Tuning the density of V6GaSi (Pm-3) by biaxial strain in the (001) plane

The task is to determine the biaxial strain in the (001) plane that brings the density of V6GaSi (Pm-3) to 6.72 g/cm³, allowing a deviation of 0.02 g/cm³. Each run is a PET-MAD-S 1.6 calculation in UPET. Consider only -4.5, -3, -1.5 and 0 %, since runs at any other setting are not possible here.

A first calculation at -3 % gives 6.57 g/cm³.

The value so far is too low. Since stretching a crystal usually lowers its density, the next setting is -4.5 %. It gives 6.72 g/cm³. Since this agrees with the target 6.72 g/cm³ within the tolerance, the search stops here.